A target minimum direct gap among crystals of space group Pmc2_1

Of 13 crystals of space group Pmc2_1, one is sought whose minimum direct gap is 0.84 eV, within 0.10 eV. Runs use PBEsol in VASP, one candidate after another. Each candidate's mean atomic mass is known beforehand. The values are as follows.

\begin{tabular}{lr}
\hline
candidate & mean atomic mass (u) \\
\hline
LiInSnO4 & 43.5 \\
NaHS & 18.7 \\
LiHS & 13.3 \\
ZrTiO4 & 33.8 \\
LaNbO4 & 49.3 \\
MgZnSe2 & 61.9 \\
KHS & 24.1 \\
Cu2BrCl & 60.6 \\
ZnCdSeS & 72.2 \\
ZrSiO4 & 30.6 \\
GePbSeS & 97.7 \\
GaAlSb2 & 85.1 \\
InAlN2 & 42.5 \\
\hline
\end{tabular}

Earlier results for crystals of space group Pmc2_1 show that those with a higher mean atomic mass mostly have a smaller minimum direct gap. This guides the choice here, though the rule is drawn from crystals of space group Pmc2_1 only.

For ZrSiO4, the first candidate, the minimum direct gap is 4.86 eV.

Since the value is too high, GePbSeS is chosen for its higher mean atomic mass of 97.7 u. Its result is 0.91 eV.

Having found the crystal that meets the target, the search stops after two runs.